Matching a required elastic constant C11 within crystals that contain silver

An elastic constant C11 of 58 GPa, to within 5 GPa, is sought among 12 crystals that contain silver. One candidate at a time is calculated with PBEsol in SIESTA 5.4.2. For each candidate, the volume per atom from earlier calculations is given in the table below.

| candidate | structure | volume per atom (Å³) |
|---|---|---|
| Mg2CdAg | Heusler | 19.0 |
| AgCl | rock salt | 20.4 |
| Ag2I3 | R-3c | 31.0 |
| AlNiCuAg | F-43m | 13.1 |
| AgHg | CsCl type | 18.4 |
| Ag2S | Pn-3m | 25.1 |
| TlAgGeF6 | F-43m | 17.2 |
| NaAg3I4 | P-43m | 36.4 |
| Al3Ag | I4/mmm | 16.5 |
| AgAu2Sn | P4/mmm | 18.8 |
| MgAg3 | Cu3Au type | 17.0 |
| GaAg | CsCl type | 17.1 |

The choice is guided by earlier results for crystals that contain silver, in which the elastic constant C11 is mostly lower where the volume per atom is larger.

The search is begun with NaAg3I4, for which 28 GPa is obtained.

As the value lies below the target, Ag2I3 is selected, having a smaller volume per atom of 31.0 Å³. It gives 43 GPa.

By a straight line through the last two points, the target lies near a volume per atom of 25.6 Å³. Ag2S, with 25.1 Å³, comes closest and gives 57 GPa.

This is the crystal that was sought, and the search ends after three runs.